**Which of the crystals of two elements has the target estimated Vickers hardness?**

Among 11 crystals of two elements, we want one whose estimated Vickers hardness comes to 10.76 GPa, within 0.30 GPa. Calculations run one candidate at a time with PBEsol in Quantum ESPRESSO.

Earlier calculations give the bulk modulus of each candidate, listed below.

| candidate | bulk modulus (GPa) |
|---|---|
| AlAs (zinc blende) | 72 |
| Si3Sn (R3m) | 74 |
| GaAs (wurtzite) | 69 |
| SiSn (wurtzite) | 62 |
| Si7C (P-43m) | 110 |
| AlN (zinc blende) | 201 |
| AlAs (wurtzite) | 72 |
| GeSn (P-3m1) | 49 |
| SiGe (P-3m1) | 81 |
| InSb (wurtzite) | 43 |
| Ge3C (P-4m2) | 102 |

For crystals of two elements, earlier calculations suggest that the bulk modulus and the estimated Vickers hardness tend to rise together: a higher bulk modulus mostly means a higher estimated Vickers hardness. That guides which candidate to try.

To start, we calculate Ge3C and get 9.72 GPa. Too low a value calls for a higher bulk modulus. The candidate Si7C, with 110 GPa, is calculated next and gives 10.70 GPa. With that, the crystal we were after is found, after two runs.